## Search among crystals that contain iridium for a target density of states near the Fermi level

We have been working through 12 crystals that contain iridium to find one with a density of states near the Fermi level of 0.234 states/eV per atom, within 0.030 states/eV per atom, by calculating the density of states near the Fermi level of each candidate in turn with r2SCAN in GPAW. All calculations start from structures that had previously been relaxed with PBEsol. The following table lists the candidates together with their mean atomic mass, known in advance.

<table>
<tr><th>candidate</th><th>structure</th><th>mean atomic mass (u)</th></tr>
<tr><td>NiPd2IrGe2</td><td>P-4m2</td><td>101.5</td></tr>
<tr><td>Co2Ir</td><td>CdI2 type</td><td>103.4</td></tr>
<tr><td>NiIrSi</td><td>half-Heusler</td><td>93.0</td></tr>
<tr><td>LaIrSi3</td><td>I4mm</td><td>83.1</td></tr>
<tr><td>IrW</td><td>Pmma</td><td>188.0</td></tr>
<tr><td>IrRu</td><td>R-3m</td><td>146.6</td></tr>
<tr><td>Al3Cu2Ir</td><td>Cmmm</td><td>66.7</td></tr>
<tr><td>Al2PtIr</td><td>P4/mmm</td><td>110.3</td></tr>
<tr><td>Al3Pt4Ir</td><td>P3m1</td><td>131.7</td></tr>
<tr><td>CuIr2</td><td>P4/mmm</td><td>149.3</td></tr>
<tr><td>Ta2Co5Ir</td><td>Amm2</td><td>106.1</td></tr>
<tr><td>NiIrSiGe</td><td>Pm</td><td>87.9</td></tr>
</table>

Among crystals that contain iridium, a higher mean atomic mass has generally gone together with a higher density of states near the Fermi level in earlier results, so the search was steered accordingly.

The search opened with Co2Ir, which gave 1.011 states/eV per atom.

The result was too high. We therefore chose a candidate with a lower mean atomic mass, Al3Cu2Ir with 66.7 u, and obtained 0.221 states/eV per atom.

With this result the sought crystal had been found, and no further candidates were examined.